Screening crystals of four elements for a given mean nearest-neighbour distance

The mean nearest-neighbour distance of 11 crystals of four elements is calculated one candidate after another with r2SCAN+D3(BJ) in the unnamed plane-wave code, until one is within 0.040 Å of 3.054 Å. Known values of mean atomic mass for each candidate are given in the table.

```
candidate           mean atomic mass (u)
YSc2InN4 (I-4m2)                      44
Mg2GeSnO6 (C2/m)                      34
ZrHf2Nb2S10 (Cm)                      64
Bi4Te4SeS (P2/m)                     146
Ag2SnSeS2 (Cmc2_1)                    80
Bi4Te2Se3S (Pm)                      136
K4CdAsP (R3m)                         54
BaBiClO2 (Cmcm)                       83
AlB5P3N3 (Amm2)                       18
Ba2HfTiO6 (P4/mmm)                    60
GaInTeSe2 (R3m)                       94
```

Among crystals of four elements, a higher mean atomic mass has mostly gone together with a larger mean nearest-neighbour distance in earlier results, and the choice was made accordingly.

K4CdAsP is calculated first. Its mean nearest-neighbour distance is 2.927 Å. The value is below the target, and ZrHf2Nb2S10, with a higher mean atomic mass of 64 u, is tried next. It gives 2.501 Å. The value for ZrHf2Nb2S10 is further from the target than expected from its mean atomic mass, which shows that mean atomic mass is not all that counts. Because the result is too low, GaInTeSe2 is calculated next, as its mean atomic mass of 94 u is higher. It gives 2.714 Å. A straight line through the last two results puts the target at a mean atomic mass of about 142 u. Of the candidates left, Bi4Te4SeS comes nearest, with 146 u, and it gives 3.031 Å. With this result the search is complete: this crystal is the one required.